One at a time, 15 crystals that contain tantalum are calculated with r2SCAN in GPAW until one shows a formation energy of -0.1276 eV/atom, within 0.0300 eV/atom.

The following table gives the known mean atomic mass of each candidate.

| candidate | mean atomic mass (u) |
|---|---|
| TaWC2 (C2/m) | 97.20 |
| Ta4NbN5 (P-6m2) | 88.67 |
| ZrTaSiGe (Pmmm) | 93.22 |
| TaNb5P6 (P-6) | 69.28 |
| TaV3B4 (P-1) | 47.13 |
| TaS4 (P4/mcc) | 61.84 |
| TiTaNb2Re4 (P2/m) | 144.93 |
| TaWMo (Amm2) | 153.58 |
| HfTaC2 (P2/m) | 95.87 |
| TaSi (Pnma) | 104.52 |
| TaNbSe5 (Pm) | 95.53 |
| TaNbN (P4/nmm) | 95.95 |
| TaAl3 (I4/mmm) | 65.47 |
| Ta6WB7 (C2/m) | 96.09 |
| ZrTaW (Imma) | 152.00 |

Since earlier results for crystals that contain tantalum show a higher mean atomic mass mostly going with a higher formation energy, the candidates are chosen accordingly.

1. For HfTaC2, the first candidate, the result is -0.9726 eV/atom.
2. With the result below the target, TaWMo is chosen for its higher mean atomic mass of 153.58 u. It gives -0.1159 eV/atom.

The crystal thus meets the target within the tolerance, and the search ended.